# ScVO4 (I4_1/amd): finding the biaxial strain in the (110) plane that gives a chosen band gap

This section determines the biaxial strain in the (110) plane at which ScVO4 (I4_1/amd) attains a band gap of 3.464 eV, with a tolerance of 0.010 eV. All runs use TASK in GPAW 26.7.0. The calculations start from structures relaxed with another method, HSE06. Only the settings -3, -1.5, 0, +1.5 and +3 % can be computed.

A first calculation at +3 % gives 3.401 eV.

The opening run sat at one end of the range of settings. Its value is too low. This leaves only the settings on one side. The search continues with +1.5 %, which yields 3.464 eV.

This value is close enough to the target of 3.464 eV. No further run is needed.